# Search for a prescribed maximum atomic spin moment among crystals that contain rhodium

PBE+U calculations in VASP 6.6.1, one candidate at a time, are used to find which of 12 crystals that contain rhodium reaches a maximum atomic spin moment of 6.68 μB within 0.20 μB.

Each candidate's volume per atom, taken from earlier calculations, is listed in the table.

```
candidate    structure  volume per atom (Å³)
Fe2RhO4         spinel                 11.70
GdPt2Rh2          Fddd                 19.29
Co2RhSbO6           R3                 11.06
Eu4Rh7Pb6        Im-3m                 22.51
Gd3Ga2Rh2         Pbcm                 21.82
EuRh9Ge4        I4/mcm                 16.18
Gd2CdRh2Sn3       Cmcm                 23.11
VRhO3              R3c                 10.75
Gd3RhRu         P6_3/m                 24.74
Sr3FeRhO6         R-3c                 13.67
Gd4Rh7Sb6        Im-3m                 20.29
LiFeRhF6        P4_2nm                 11.96
```

Earlier results for crystals that contain rhodium show that a larger volume per atom mostly goes with a larger maximum atomic spin moment, which guides the choice. LiFeRhF6 is tried first, with a maximum atomic spin moment of 3.79 μB. To raise the result, the next candidate has a larger volume per atom: Gd4Rh7Sb6 at 20.29 Å³, yielding 6.90 μB. The linear estimate is a volume per atom of about 19.70 Å³. GdPt2Rh2, whose volume per atom is 19.29 Å³, comes nearest and gives 6.89 μB. To lower the result, the next candidate has a smaller volume per atom: EuRh9Ge4 at 16.18 Å³, yielding 6.71 μB. The search stops here: this is the crystal sought.